## Search among crystals that contain magnesium for a target density

Starting from 15 crystals that contain magnesium, candidates were calculated one by one with SevenNet-l3i5 in SevenNet 0.13.0 to find one with a density of 4.216 g/cm³, within 0.200 g/cm³. The mean atomic mass of every candidate was already known and is listed below.

\begin{tabular}{lrr}
\hline
candidate & structure & mean atomic mass (u) \\
\hline
Na2Mg2SeC & Pmm2 & 30.9 \\
MgZn2CdSe4 & Amm2 & 72.9 \\
Mg3SnO & Pm-3m & 41.5 \\
MgHF & P4/nmm & 14.8 \\
LiMg14MnO16 & P4/mmm & 20.6 \\
MgHgGeSnO6 & R3 & 51.2 \\
MgRh & CsCl type & 63.6 \\
MgNiBi & half-Heusler & 97.3 \\
MgCd2Se3 & P6\_3mc & 81.0 \\
Mg4Hg2TeSe5 & P3m1 & 85.1 \\
MgZnAl4Se8 & F-43m & 59.2 \\
MgHfZn3O6 & R3m & 45.0 \\
Mg3Al2S6 & R3 & 29.0 \\
Sr2MgReO6 & Fm-3m & 48.2 \\
MgBe3O4 & Cm & 14.4 \\
\hline
\end{tabular}

Candidates were chosen using a trend seen in earlier results for crystals that contain magnesium, where a higher mean atomic mass mostly came with a higher density.

The first calculation, for MgNiBi, gave a density of 7.858 g/cm³. Since the value was too high, MgHfZn3O6 was calculated next, as its mean atomic mass of 45.0 u was lower. The result was 6.089 g/cm³. The value exceeded the target, so the search moved to a lower mean atomic mass, taking LiMg14MnO16 (20.6 u). It gave 3.546 g/cm³. A linear estimate from the last two results placed the target near a mean atomic mass of 27.0 u. The closest remaining candidate was Mg3Al2S6, at 29.0 u, which gave 2.039 g/cm³. Contrary to the rule of thumb, Mg3Al2S6 took the value further from the target. The mean atomic mass alone did not decide the outcome, and the search went on. Since the value was too low, Mg3SnO was calculated next, as its mean atomic mass of 41.5 u was higher. The result was 4.272 g/cm³. This crystal met the target of 4.216 g/cm³ and was therefore the one sought.